At which biaxial strain in the (110) plane does the maximum atomic spin moment of MnNi (CsCl type) reach 3.438 μB, within 0.005 μB? We answered this with calculations using PBE+rVV10L in VASP 6.6.1. All structures were relaxed with PBE before these calculations. The available runs are restricted to -1.2, 0, +1.2 and +2.4 %, and intermediate settings were not computed.

The search began at +2.4 %, where the value is 3.472 μB. With the first run at an extreme setting giving too high a value, there was only one way to go, and 0 % was run next, giving 3.405 μB.

By a linear estimate from the last two results the target lies near +1.2 %, so the next run was at +1.2 %, the closest available, giving 3.440 μB. With this the target of 3.438 μB is met within the tolerance, and the search is complete.